To find which of 11 crystals that contain hafnium comes within 0.090 eV/atom of a formation energy of -2.824 eV/atom, I ran PBE in CP2K for one candidate at a time.

For each candidate, the mean nearest-neighbour distance is known from previous calculations:

\begin{tabular}{lrr}
\hline
candidate & structure & mean nearest-neighbour distance (Å) \\
\hline
Hf2SN2 & Immm & 2.23 \\
BaSrHfSnO6 & Pmmm & 2.25 \\
HfH2 & I4/mmm & 2.03 \\
HfTi2V2N5 & R3m & 2.12 \\
Hf3MoN2 & Imm2 & 2.14 \\
HfWO5 & C2/m & 1.89 \\
HfNbSi2 & Pmmm & 2.66 \\
HfSiO4 & P2\_1 & 1.68 \\
HfTiSi2 & Pmmm & 2.70 \\
ZrHfTi2N4 & C2/m & 2.18 \\
HfTaSi4 & F222 & 2.59 \\
\hline
\end{tabular}

Among crystals that contain hafnium, a larger mean nearest-neighbour distance has mostly gone with a higher formation energy in earlier results. That guided the choice here.

1. For HfH2, the first candidate, the result is -0.497 eV/atom.
2. That is too high, so the next candidate has a smaller mean nearest-neighbour distance: HfSiO4, at 1.68 Å. It gives -3.063 eV/atom.
3. The result is below the target, so I took HfWO5, with a larger mean nearest-neighbour distance of 1.89 Å. It gives -2.798 eV/atom.

This is the crystal I was looking for, so the search ends here.